Which biaxial strain in the (001) plane brings the Fermi velocity of HfN (rock salt) to 11.080 ×10⁵ m/s within 0.007 ×10⁵ m/s? PBEsol runs in Elk decide it. Settings other than -1.5, -1, -0.5 and 0 % cannot be run.

Run 1, at -1.5 %, gives 11.123 ×10⁵ m/s. With the first run at an end of the range and its value too high, only one direction is left. Running -0.5 % gives 11.037 ×10⁵ m/s.

A straight line through the last two runs reaches the target near -1.00 %. The nearest available setting is -1 %, which gives 11.078 ×10⁵ m/s. That meets the target of 11.080 ×10⁵ m/s within tolerance after three runs. Search complete.